Here I looked for the biaxial strain in the (0001) plane that gives MgGeN2 (R-3m) a density of 5.354 g/cm³, allowing a deviation of 0.020 g/cm³. All runs used PBEsol in VASP. One thing to be aware of is that the setting cannot be varied freely. Runs are possible at -1.5, 0, +1.5 and +3 % and at no other values.

I started at 0 %, which gives 5.487 g/cm³. The current result is too high, and stretching a crystal usually lowers its density. Putting those two together, the next setting to try was +3 %. It gave 5.211 g/cm³. The last two points, joined by a straight line, hit the target at about +1.4 %. The nearest setting to that is +1.5 %, which comes out at 5.346 g/cm³. This result is within the tolerance, which ends the search.